**Finding a crystal with a chosen defect formation energy among tellurium vacancies**

The search covers 10 tellurium vacancies. Its aim is a defect formation energy of 1.460 eV, within 0.030 eV. Each step is one calculation with rVV10 in the unnamed plane-wave code. Each candidate has a maximum shift of a host atom from earlier calculations. These values are collected in the table.

| candidate | crystal structure | defect | max. shift of a host atom (Å) |
|---|---|---|---|
| WMo3Te8 | Imm2 | Te vacancy (site 2 of 4), cell of 23 atoms | 0.1 |
| Mo4Te5Se3 | Cm | Te vacancy (site 3 of 5), cell of 23 atoms | 0.1 |
| Mo2Te3S | P3m1 | Te vacancy (site 2 of 3), cell of 23 atoms | 0.1 |
| Ge2Sb2Te5 | P-3m1 | Te vacancy (next to 3 Ge and 3 Sb), cell of 35 atoms | 0.3 |
| Ge4Te2SeS | Pm | Te vacancy (site 1 of 2), cell of 31 atoms | 0.6 |
| GeBi2Sb2Te7 | P3m1 | Te vacancy (site 7 of 7), cell of 47 atoms | 0.7 |
| W2Mo2Te7Se | Pm | Te vacancy (site 5 of 7), cell of 23 atoms | 0.1 |
| Ge3SnTeSe3 | Pm | Te vacancy, cell of 31 atoms | 0.5 |
| Zr2HfNbTe8 | C2/m | Te vacancy (site 2 of 4), cell of 23 atoms | 0.6 |
| ReMo3Te8 | Pmm2 | Te vacancy (site 4 of 4), cell of 23 atoms | 0.1 |

For tellurium vacancies, the maximum shift of a host atom and the defect formation energy tend to move in opposite directions. A larger maximum shift of a host atom usually means a lower defect formation energy. The search uses this pattern. First, the Te vacancy in WMo3Te8 is calculated. It gives 2.716 eV. This is above the target. The next candidate should have a larger maximum shift of a host atom. The choice is the Te vacancy in GeBi2Sb2Te7 (0.7 Å), which gives 1.460 eV. This result meets the target of 1.460 eV. The search ends with this crystal.